Control of minimum direct gap in GaP (zinc blende) by biaxial strain in the (001) plane

At which biaxial strain in the (001) plane does the minimum direct gap of GaP (zinc blende) come to 2.44 eV, within 0.03 eV? Calculations with G0W0@PBE, performed in ABINIT 10.8.3, are used to answer this. Prior to these calculations, all structures were relaxed with PBEsol. Only the following settings can be evaluated: -1.5, 0, +1.5 and +3 %.

The starting point is 0 %. The result there is 2.67 eV.

The result lies above the target. To establish the direction, a second run is carried out at -1.5 %, which yields 2.76 eV.

The linear estimate based on the last two runs is approximately +3.8 %. The closest setting that can be used is +3 %, and it yields 2.17 eV.

A straight line through the last two runs reaches the target at about +0.9 %. The nearest available setting is +1.5 %, which gives 2.43 eV.

The result is close enough to the target, and the search stops after four runs.